The aim was to identify the pressure at which YPbPI2 (P-6m2) has a volume per atom of 37.5 Å³, within 0.4 Å³. To this end, PBE+D3(BJ) calculations were carried out with the unnamed plane-wave code. The available settings are restricted to 0, 2, 4 and 6 GPa.

The first calculation, performed at 0 GPa, yielded 41.5 Å³. The value obtained so far was too high. Since pressure lowers the volume per atom, the search moved to 4 GPa, which gave 35.6 Å³. The target is reached at about 2.7 GPa according to a straight line through the last two results. At 2 GPa, the closest available setting, 37.8 Å³ was found. This result agrees with the target within the tolerance, so that no further runs were required.